**Control of maximum zone-centre phonon frequency without LO shift in FeNi (P4/mmm) by pressure**

For FeNi (P4/mmm), we seek the pressure that yields a maximum zone-centre phonon frequency without LO shift of 550.56 cm⁻¹ to within 2.00 cm⁻¹, by means of EAM calculations in LAMMPS 22 Jul 2025. The settings considered here are limited to 0, 2, 4 and 8 GPa.

The first calculation, at 0 GPa, gives 511.41 cm⁻¹. The starting setting lay at the end of the available range and produced a value that was too low. Only settings on one side are thus admissible, and 4 GPa, tested next, gives 533.06 cm⁻¹.

A linear estimate from the two latest runs gives approximately 7.2 GPa. Running at the nearest available setting, 8 GPa, yields 551.56 cm⁻¹. The result agrees with 550.56 cm⁻¹ to within the tolerance, so the search ends here, after three runs in total.